# Finding the thickness of a film with (010) faces that gives FeTe2 (Pnnm) a set net spin moment per atom

Using PBEsol in VASP, we searched for the thickness of a film with (010) faces giving a net spin moment per atom of 0.24 μB for FeTe2 (Pnnm), to within 0.02 μB. The available runs covered 6.2, 9.2, 12.3 and 15.4 Å and no other settings.

Starting at 6.2 Å, we obtained 0.58 μB.

With the first run at one end of the range and its value too high, the remaining settings all lay on one side. We ran 9.2 Å next and obtained 0.30 μB.

The previous step fell short, so 12.3 Å, further along, came next. It gave 0.25 μB.

That result lay close enough to the target of 0.24 μB, so no further runs were made.